At what pressure does the volume per atom of CoSbO3 (P4mm) reach 10.957 Å³, to within 0.030 Å³? We answer this with calculations using LAK in VASP 6.6.1. We can carry out runs at 0, 3, 6 and 9 GPa and at no other settings.

At 0 GPa, the starting point, the result is 11.379 Å³.

So far the value is too high. Physics gives a clear hint here: pressure lowers the volume per atom. Following that hint, we move to 6 GPa and obtain 10.954 Å³.

The search is finished, since this value is close enough to 10.957 Å³. It took two runs.

For exactly 10.957 Å³, interpolation between the runs suggests a setting of about 5.96 GPa.